This search aimed to find the biaxial strain in the (001) plane that brings the birefringence of CaF2 (fluorite) to -0.0169, within 0.0010. All runs used PBEsol in VASP 6.6.1. The possible settings were 0, +1.5, +3 and +4.5 %, and runs were restricted to these.

The search began at 0 %. The result was 0.0000. After the first run at the end of the range gave too high a value, the only settings left were on one side of it. We ran +1.5 % next. The result was -0.0089.

From a linear estimate through the last two runs, the target lay at about +2.8 %. We ran the nearest available setting, +3 %, and got -0.0169. It lay within the tolerance, and the search stopped there.